Finding a crystal with a chosen formation energy among crystals of space group I4/mmm that contain oxygen

We want to find, among 8 crystals of space group I4/mmm that contain oxygen, a crystal with a formation energy of -2.7783 eV/atom, allowing 0.0700 eV/atom either way. The formation energy is calculated one candidate after another with MACE-MPA-0 in MACE. The table below lists, for each candidate, the volume per atom obtained in earlier calculations.

| candidate | volume per atom (Å³) |
|---|---|
| Pb4Sb2O | 28.930 |
| Rb2Li2Br2O | 25.332 |
| La2AsO2 | 20.594 |
| Bi2SeO2 | 19.065 |
| Mg2SiO4 | 9.418 |
| Ca2SiO4 | 10.923 |
| Ba4Zr2SnPbO12 | 15.479 |
| Sr2SiO4 | 12.379 |

Earlier results for crystals of space group I4/mmm that contain oxygen show that those with a larger volume per atom mostly have a higher formation energy, and we use this to guide the choice among the candidates.

For Sr2SiO4, our first candidate, the result is -2.9495 eV/atom. Since the result is too low, we choose Ba4Zr2SnPbO12, whose volume per atom of 15.479 Å³ is larger. The calculation gives -2.7310 eV/atom. This is the crystal we were looking for, and it took two runs to find it.